## A wanted mean nearest-neighbour distance for Ni3CuSn2Bi (Cm): finding the right strain along [001] under uniaxial stress

In this example, the strain along [001] under uniaxial stress is sought at which the mean nearest-neighbour distance of Ni3CuSn2Bi (Cm) reaches 2.5739 Å, within 0.0007 Å. The question is answered by calculations with PBE in SIESTA 5.4.2. Runs are restricted to a fixed set of settings, namely -2, -1, 0, +1 and +2 %.

A value of 2.5708 Å is found in the first run, which is made at 0 %. So far the result is too low. It is known that stretching a crystal usually moves its atoms apart. Accordingly, +2 % is tried next, and 2.5759 Å is obtained.

If a straight line is drawn through the last two results, the target is reached at about +1.2 %. The run is made at the nearest available setting, +1 %, and gives 2.5740 Å. The target is therefore met within the tolerance, and the search ends here after three runs.